Suppose we want the band gap of YCl3 (P6_3/m) to be 5.592 eV, within 0.005 eV. At which pressure does this happen? We find out through calculations with HSE06@PBE, run in GPAW 26.7.0. The structures used here were not relaxed with the same method but had been relaxed beforehand with r2SCAN. Only 0, 1, 2 and 3 GPa are available as settings for the runs, and any answer must be chosen from among them.

To get started, we calculate at 0 GPa and obtain 5.448 eV.
Since the first run sat at the edge of the available settings and its value was too low, all remaining candidates lie on one side. Of these, 1 GPa comes next, and it gives 5.534 eV.
A straight line through the last two runs reaches the target at about 1.7 GPa. The nearest setting available is 2 GPa, and it gives 5.577 eV.
The last step went in the right direction but not far enough, so we continue further to 3 GPa. This gives 5.604 eV.
The target 5.592 eV lies between the results for 2 GPa and 3 GPa, which are neighbouring settings, yet neither result falls within the tolerance. The closer of the two is 3 GPa, with 5.604 eV. A straight line between the two results would reach the target at about 2.6 GPa.